Biaxial strain in the (0001) plane and the density of CaCd2P2 (P-3m1): locating a target value

Find the biaxial strain in the (0001) plane for which the density of CaCd2P2 (P-3m1) equals 5.089 g/cm³, within 0.010 g/cm³. The calculations use PET-OMAD-S and run in UPET 0.3.1. Calculations are available only at -1.2, 0, +1.2 and +2.4 %.

At 0 %, the first calculation gives 5.014 g/cm³. The value so far is too low. We know that stretching a crystal usually lowers its density. So the next setting is −1.2 %, on the side this points to. It gives 5.092 g/cm³. That is within the tolerance, and no further run is needed.